For 10 films with (110) faces, the question is which one reaches an electron affinity of 4.90 eV within 0.07 eV. One candidate after another is calculated with WC, using GPAW. For the relaxation of the structures, which was done first, PBE was used. The following table lists the band gap of each candidate, known from earlier calculations.

```
candidate	crystal structure	film	band gap (eV)
SiO2(110)	C222_1	13.1 Å	1.655
InAs(110)	zinc blende	17.5 Å	0.316
K2BrCl(110)	P4/mmm	13.1 Å	4.601
Ga3B2N5(110)	–	8 Å, B at the surface	1.013
CdSe(110)	zinc blende	8.8 Å	1.337
PbS(110)	rock salt	4.2 Å	1.745
ZnTe(110)	zinc blende	6.5 Å	1.742
Pb2SeS(110)	P4/mmm	12.2 Å	1.039
Al2Ga3N5(110)	–	8 Å, Al at the surface	1.453
SnS2(110)	Fd-3m	5.3 Å	1.095
```

For films with (110) faces, earlier results indicate that the electron affinity is mostly smaller where the band gap is larger. This trend guides the choice.

1. First in line is Ga3B2N5(110). Its calculated electron affinity is 5.07 eV.
2. Because the last result is too high, SnS2(110) is chosen next for its larger band gap, 1.095 eV. It yields 4.86 eV.

That crystal meets the target of 4.90 eV, and the search stops here.